Using UPET 0.3.1 with PET-MAD-S 1.6, we screen 9 crystals with the wurtzite structure one by one for a lattice parameter c of 4.93 Å within 0.09 Å. Known values of mean atomic mass for all candidates are given below.

```
candidate  mean atomic mass (u)
MgTe                       76.0
GaP                        50.3
MgO                        20.2
HgS                       116.3
LiI                        66.9
BAs                        42.9
AlN                        20.5
WC                         97.9
BN                         12.4
```

For crystals with the wurtzite structure, earlier results link a higher mean atomic mass mostly to a larger lattice parameter c. This guides the selection.

The calculation begins with WC and yields 5.95 Å.

To lower the result, the next candidate has a lower mean atomic mass: MgTe at 76.0 u, yielding 7.47 Å.

The result of MgTe moved away from the target, against the rule of thumb, so the mean atomic mass is not all that counts. The search continues. Since the value lies above the target, we turn to BN, whose mean atomic mass is lower at 12.4 u. It gives 4.21 Å.

The linear estimate is a mean atomic mass of about 26.4 u. AlN, whose mean atomic mass is 20.5 u, comes nearest and gives 4.98 Å.

With this result, the crystal matching 4.93 Å is found.